### On the biaxial strain in the (001) plane required for a given band gap of Ca3Mn2O7 (Cmcm)

I searched for the biaxial strain in the (001) plane that gives Ca3Mn2O7 (Cmcm) a band gap of 0.438 eV, accepting a deviation of 0.010 eV. All runs used PBEsol with GPAW. It should be said that the calculations are restricted to -3.6, -2.4, -1.2 and 0 %.

At −3.6 %, the calculation gives 0.203 eV.

An extreme setting was used first, and the value it produced is too low. The remaining options are all on one side, so the next run is at −2.4 %, with the result 0.298 eV.

Going further in the same direction, at 0 %, the result was 0.435 eV.

This meets the target within the tolerance. The search is complete after three runs.